This brief records a search for the biaxial strain in the (0001) plane that brings the mean nearest-neighbour distance of SiC (P3m1) to 1.8875 Å, to within 0.0007 Å, using r2SCAN+D3(BJ)-ATM as implemented in the unnamed code. Calculations are available only at the following settings: -0.5, 0, +0.5 and +1 %.

The search begins at 0 %, which gives 1.8803 Å. At this stage the result is too low. It is known that stretching a crystal usually moves its atoms apart. The search therefore moves to +1 %, where the value is 1.8878 Å. This meets the target within the tolerance. The search concludes after two runs.